The aim was a volume per atom of 24.0 Å³ for GaAs (wurtzite), within 0.1 Å³, by adjusting the biaxial strain in the (10-10) plane. All runs were MACE-MPA-0 calculations in MACE. Bear in mind that the only settings available for runs are -2, -1, 0, +1 and +2 %.

The first run, at 0 %, gave 23.7 Å³.
Because stretching a crystal usually gives it more volume, a value that is too low tells you which side of the range to search. I therefore went to +2 % and got 24.3 Å³.
A linear estimate from the last two points puts the target at roughly +1.0 %, so the next run was at +1 %, the closest available setting, giving 24.0 Å³.
That falls within the tolerance, so no further runs were needed.